## Reaching a target lattice parameter a in YAgPb (P-62m) by varying the share of Pb replaced by Si

Which share of Pb replaced by Si gives YAgPb (P-62m) a lattice parameter a of 7.2967 Å, within 0.0400 Å? We find out by calculation with PET-MAD-S 1.6 in UPET. Only the settings 0, 33.3, 66.7 and 100 % are open to us.

We begin at 0 %. The result is 7.5324 Å. The first run used an extreme setting. Its value is too high. Only settings on one side remain. The next run uses 33.3 %. It gives 7.4067 Å. By a linear estimate, the target lies at about 62 %. The nearest setting available is 66.7 %, which yields 7.2126 Å. The search ends without a match. Settings 33.3 % and 66.7 % sit next to each other. Their results enclose 7.2967 Å. Neither is close enough. The best run is 66.7 %, giving 7.2126 Å. A linear estimate places the target at about 52 %.

The table lists every run described above, in the order in which it was made.

```
share replaced (%)   a (Å)
0                   7.5324
33.3                7.4067
66.7                7.2126
```